At which isotropic strain does the pressure of HgS (zinc blende) come to 4.4 GPa, within 0.4 GPa? The question is addressed by calculations with PBE, carried out in the unnamed code. Because the runs were restricted to -3, -2.5, -2, -1.5, -1, -0.5, +0.5, +1, +1.5, +2, +2.5 and +3 %, intermediate settings are not considered here.

The first run, at -1 %, gives 1.6 GPa. As the result is too low and compressing the lattice raises the pressure, the search moves to -2 %. That run gives 3.5 GPa. The last two runs, joined by a straight line, point to roughly -2.47 %. Since -2.5 % is the nearest setting available, it is calculated next and gives 4.6 GPa. The result is close enough to the target value of 4.4 GPa, so the search ends after three runs.